The question was at which pressure the volume per atom of Al3GaAu2 (Pmmm) reaches 17.689 Å³, within 0.090 Å³. I answered it with PBE calculations in VASP. For the setting itself, the options are limited to 0, 3, 6 and 9 GPa.

First I tried 0 GPa and got 19.384 Å³.

With the current value too high, and given that pressure lowers the volume per atom, the sensible next step was 3 GPa. It produced 18.707 Å³.

Moving further in the same direction, to 6 GPa, gave 18.146 Å³.

Going by a straight line through the last two points, about 8.4 GPa should hit the target. The nearest setting, 9 GPa, gave 17.674 Å³.

Since that falls inside the tolerance, no further runs were needed. In total it took four runs.